The goal is the biaxial strain in the (110) plane at which Ba2ZrTiO6 (Fm-3m) has a strain normal to the plane of 0.61 %, to within 0.10 %. Runs use SevenNet-l3i5+D3(BJ) in SevenNet. Runs are only possible at the settings -1.6, -0.8, +0.8 and +1.6 %.

The search begins at -1.6 %, with a result of 1.12 %.

The current result is too high, and a crystal that is stretched in a plane usually gets thinner across it. The search therefore moves to +0.8 % and obtains -0.54 %.

A linear estimate from the last two points puts the target near -0.86 %. We run at -0.8 %, the closest setting, and get 0.56 %.

The result lies within the tolerance, and the search ends after three runs.